Volume per atom of Cd5Te4Se (I-4) as a function of strain along [110] under uniaxial stress

The volume per atom of Cd5Te4Se (I-4) was to be brought to 33.63 Å³, within 0.02 Å³, by choice of the strain along [110] under uniaxial stress. The runs used PET-OMat-S+D3(BJ) in UPET 0.3.1. No runs were possible between or beyond the listed settings, which were 0, +1.5, +3 and +4.5 %.

A first run at 0 % gave 33.41 Å³.

With the value so far too low, the search moved to the side indicated by the physics, because stretching a crystal usually gives it more volume. The run at +1.5 % gave 33.52 Å³.

A straight line through the last two runs reached the target at about +3.0 %. The nearest setting available, +3 %, gave 33.62 Å³.

This was close enough to 33.63 Å³, and the search was closed after three runs.

The following table lists the runs in the order they were made.

```
strain (%)  volume per atom (Å³)
0                          33.41
1.5                        33.52
3                          33.62
```